Search over biaxial strain in the (11-20) plane for a target minimum direct gap of GaInO3 (R3c)

At which biaxial strain in the (11-20) plane does the minimum direct gap of GaInO3 (R3c) reach 2.55 eV, within 0.01 eV? Calculations with r2SCAN in VASP answer this. Results can be obtained at -1.6, -0.8, 0, +0.8 and +1.6 % only.

The search begins at 0 %, which gives 2.45 eV.

The value is too low. A single run gives no direction, so the next try is at +1.6 %. The result is 2.27 eV.

Joined by a straight line, the last two runs reach the target at about −0.89 %. So the next run is at −0.8 %, the nearest setting available. It gives 2.51 eV.

The value moved the right way but is still short of the target. Going on to −1.6 % gives 2.56 eV.

The result is close enough to the target. No further runs are needed.